### Which of the crystals that contain sulfur has the wanted formation energy

So here's the problem: of 11 crystals that contain sulfur, which one has a formation energy of -1.01 eV/atom, to within 0.03 eV/atom? We'll compute the formation energy one candidate at a time, with rev-vdW-DF2 in Quantum ESPRESSO 7.5. Each candidate's volume per atom is already known from earlier calculations, and the table shows them.

| candidate | structure | volume per atom (Å³) |
|---|---|---|
| WMo3S8 | Imm2 | 17.92 |
| Ge5Se7S3 | P3m1 | 22.04 |
| SnS | P4/nmm | 25.17 |
| Mo3SnS8 | P-6m2 | 18.97 |
| HfMoTe2S2 | P-6m2 | 22.16 |
| ZrSn3S8 | C2/m | 23.08 |
| TaMoSe2S2 | P-6m2 | 19.94 |
| PtMoS4 | P2/m | 18.58 |
| Si2Sb2TeS5 | P1 | 25.09 |
| Ge2SeS3 | P3m1 | 20.61 |
| W3SeS5 | Cm | 18.46 |

Among crystals that contain sulfur, a larger volume per atom has mostly gone with a higher formation energy in earlier results, so we can use the volume per atom as a guide. We start with HfMoTe2S2, and its formation energy comes out at -0.67 eV/atom. Since that's too high, we look for a smaller volume per atom. For PtMoS4 the volume per atom is 18.58 Å³, and the result is -0.47 eV/atom. The rule of thumb doesn't hold for PtMoS4: the result got further from the target, so other things matter besides the volume per atom. We're over the target, so the next candidate should have a smaller volume per atom. WMo3S8 has 17.92 Å³, and it comes out at -1.02 eV/atom. This is close enough to the target of -1.01 eV/atom, so the search can stop with this crystal.